The question here is which of 16 crystals that contain sulfur has a volume per atom of 29.3 Å³, within 0.5 Å³. The volume per atom is calculated with PBEsol in Quantum ESPRESSO 7.5, one candidate at a time. The mean atomic mass of each candidate is already known and is listed below.

| candidate | mean atomic mass (u) |
|---|---|
| RbOs2S6 (Fd-3m) | 73.14 |
| Cd2SeS (P4/mmm) | 83.96 |
| SrSnSO2 (P4/mmm) | 54.08 |
| Cd2SO (P4/mmm) | 68.22 |
| Pb4TeSe2S (I4/mmm) | 143.30 |
| V2S5 (I4/mmm) | 37.45 |
| V2TlS2 (I4/mmm) | 74.08 |
| Pb7Se3S4 (R-3m) | 129.68 |
| Cd2HgS3 (I-4m2) | 86.93 |
| Pb5Te2S3 (R-3m) | 138.74 |
| ZnHgS2 (P-4m2) | 82.52 |
| Mg2Zn3CdS6 (P31m) | 45.79 |
| MgZn3S4 (P3m1) | 43.59 |
| K2Hg3Pb2S8 (C2) | 90.06 |
| Zr2SO (P-6m2) | 57.63 |
| AlAgS2 (R-3m) | 49.74 |

In earlier results for crystals that contain sulfur, the volume per atom was mostly larger when the mean atomic mass was higher. The next candidate is chosen with this in mind.

First we calculate Mg2Zn3CdS6, which gives 21.2 Å³. The value lies below the target. The next candidate, K2Hg3Pb2S8, has a higher mean atomic mass of 90.06 u and yields 28.4 Å³. Too low. Moving to a higher mean atomic mass, the search takes Pb7Se3S4, at 129.68 u, which returns 26.8 Å³. Contrary to the rule of thumb, Pb7Se3S4 takes us further from the target. The mean atomic mass clearly does not decide everything, and we carry on. Since the value falls short of the target, Pb4TeSe2S was taken next because of its higher mean atomic mass of 143.30 u. The result is 29.0 Å³. This crystal meets the target of 29.3 Å³, and the search stops after four runs.